## TiN (rock salt): longitudinal speed of sound as a function of share of Ti replaced by In

This entry seeks the share of Ti replaced by In at which TiN (rock salt) has a longitudinal speed of sound of 8.5 km/s. A deviation of 0.2 km/s is accepted. The runs use PBEsol in VASP. The permitted settings are 0, 25, 50, 75 and 100 %. Runs at other settings are not possible.

A first calculation at 75 % yields 6.4 km/s. This falls short of the target. A second setting is tried to see the trend. At 25 % the result is 8.5 km/s. The tolerance is met. The search is complete after two runs.